At what pressure does Sr2HfTiO6 (P4/mmm) reach a band gap of 2.69 eV, to within 0.01 eV? To find out, we run PBE calculations in Quantum ESPRESSO at several settings. Calculations are possible at 0, 5, 10, 15 and 20 GPa, and at no other settings.

Running at 0 GPa first, we obtain 2.45 eV. With the first run at the end of the range already too low, every remaining candidate lies on one side. The workflow picks 5 GPa and obtains 2.52 eV. The last two results, joined by a straight line, point to about 17.1 GPa. Running at the nearest available setting, 15 GPa, gives 2.64 eV. Going by a straight line through the two latest results, the target should be at roughly 19.2 GPa. So we take 20 GPa, the nearest available, and obtain 2.69 eV. This meets the target within the tolerance. The search took four runs in total.